## Finding a crystal with a given transverse speed of sound among crystals that contain vanadium

The aim is to find which of 12 crystals that contain vanadium has a transverse speed of sound of 3.73 km/s, within 0.08 km/s. The transverse speed of sound is calculated with r2SCAN in the unnamed plane-wave code, one candidate at a time. Earlier calculations provide the volume per atom for every candidate. These values are collected in the following table.

```
candidate   structure  volume per atom (Å³)
VWC            Pmn2_1                11.594
VSnO4            Cmmm                10.923
Ca3VSe4         Pm-3m                24.375
V4SiC3       P6_3/mmc                10.072
TiVSi2           Pmmm                13.536
HfVWC2            R3m                12.013
VPt3       Cu3Au type                14.808
Ta3VN4          P-6m2                10.265
NbVMo            I4mm                15.559
VWN2            P-6m2                 9.403
V3Ni            Pm-3n                12.451
ZrVWC2            R3m                12.230
```

Previous work on crystals that contain vanadium indicates that a larger volume per atom usually accompanies a lower transverse speed of sound. This relation helps decide which candidate to try next. Starting with Ca3VSe4, we obtain 3.05 km/s. To raise the value toward the target, we move to a smaller volume per atom with VPt3, whose volume per atom is 14.808 Å³. Its result is 2.58 km/s. Against the rule of thumb, VPt3 gave a value further from the target. The volume per atom alone does not decide the outcome, and the search goes on. Since the last result is too low, V4SiC3 is chosen next for its smaller volume per atom of 10.072 Å³. The calculation gives 5.36 km/s. A straight line through the last two results puts the target at a volume per atom of about 12.849 Å³. Of the candidates left, V3Ni (12.451 Å³) comes nearest, and it gave 3.85 km/s. Since the last result is too high, TiVSi2 is chosen next for its larger volume per atom of 13.536 Å³. The calculation gives 3.70 km/s. That value is close enough to the target of 3.73 km/s, so this crystal is the one sought.